**Search over pressure for a set lattice parameter a of La2CoPdSi4 (Amm2)**

The question is which pressure brings the lattice parameter a of La2CoPdSi4 (Amm2) to 6.59 Å, within 0.02 Å. Calculations with MACE-MPA-0 in MACE answer it. Runs are possible only at 0, 4, 8 and 16 GPa.

The search starts at 0 GPa. The result is 6.72 Å. So far the result is too high. Since pressure usually shortens the lattice parameters, the next setting is 4 GPa. It gave 6.62 Å. Right direction, too small a step. The next setting is 8 GPa. It yields 6.54 Å. No setting meets the target. The neighbouring settings 4 GPa and 8 GPa bracket 6.59 Å. Neither result is within the tolerance. The closer one is 4 GPa, at 6.62 Å. A straight line between the two reaches 6.59 Å at about 5.5 GPa.